For W (bcc), the question is which share of W replaced by Ag gives a lattice parameter a of 3.1681 Å, with a tolerance of 0.0040 Å. The runs use vdW-DF-cx in SIESTA 5.4.2. Calculations are available only at 0, 25, 50, 75 and 100 %.

The search begins at 50 %, which gives 3.1907 Å. Too high so far. A second run at 25 % is needed to see which way to go, and it gives 3.1845 Å. The direction was right, but the step was too short. A run at 0 %, further along, gives 3.1672 Å. This meets the target of 3.1681 Å within the tolerance, which ends the search. By interpolation between the runs, the setting for exactly 3.1681 Å is about 1.3 %.

For reference, the runs are summarized below in the order in which they were performed.

| share replaced (%) | a (Å) |
|---|---|
| 50 | 3.1907 |
| 25 | 3.1845 |
| 0 | 3.1672 |